This brief looks for the pressure at which AlInAsP (Pmm2) has a lattice parameter b of 4.090 Å, to within 0.002 Å. The calculations use PBEsol and are run with GPAW. For reference, the available settings are 0, 0.5, 1 and 2 GPa, and no others.

We begin at 0 GPa, which gives 4.094 Å. The value so far is too high. Since pressure usually shortens the lattice parameters, the next run moves to 1 GPa, which gives 4.076 Å. With the target bracketed by 0 GPa and 1 GPa, the next setting is 0.5 GPa. It yields 4.084 Å. No setting meets the target of 4.090 Å. The neighbouring settings 0 GPa and 0.5 GPa give results on either side of it, and both fall outside the tolerance. Of these, 0 GPa comes closest at 4.094 Å. Interpolating linearly, the target would be reached at about 0.20 GPa.